At which pressure does the minimum direct gap of NaF (rock salt) reach 6.468 eV, within 0.030 eV? This is determined by calculations with PBEsol in Quantum ESPRESSO. The available settings are limited to 0, 2, 4 and 8 GPa.

A first run at 0 GPa gives 6.115 eV.

The first run was made at an end of the available range and gave a value that was too low, so only settings on one side remain. 4 GPa was run next and gave 6.486 eV.

This meets the target of 6.468 eV within the tolerance. No further runs were made.

For exactly 6.468 eV, interpolation between runs gives about 3.81 GPa.